Finding the biaxial strain in the (010) plane that gives SiGe5N8 (Pm) a chosen minimum direct gap

This page records a search for the biaxial strain in the (010) plane at which the minimum direct gap of SiGe5N8 (Pm) comes to 2.712 eV, with a tolerance of 0.030 eV. All runs use LDA in CP2K 2026.2. For the structures, we used geometries relaxed with r2SCAN. The set of possible runs is fixed: -0.75, 0, +0.75 and +1.5 %.

The search begins with a run at -0.75 %, giving 2.866 eV.

With the first run at the end of the available range and its result too high, the search can only move one way. Next is +0.75 %, which gives 2.517 eV.

From a straight line through the last two runs, the target should lie near -0.09 %. A run at 0 %, the nearest setting on offer, gives 2.708 eV.

The result lies within the tolerance, which ends the search after three runs.